# Setting the density of AlCo (CsCl type) by varying the pressure

Our question concerns AlCo (CsCl type): which pressure yields a density of 6.480 g/cm³ within 0.020 g/cm³? We proceed by running r2SCAN calculations in GPAW. Since calculations could be done at 0, 3, 6 and 12 GPa only, the question must be answered among these values.

At 0 GPa, the starting point, the result is 6.299 g/cm³. Because pressure raises the density and the current value is too low, the search moves to 3 GPa. The result there is 6.391 g/cm³.

Fitting a straight line to the last two runs puts the target at about 5.9 GPa. We take 6 GPa, as close as we can get, and find 6.479 g/cm³. That is close enough to 6.480 g/cm³, and the search stops after three runs.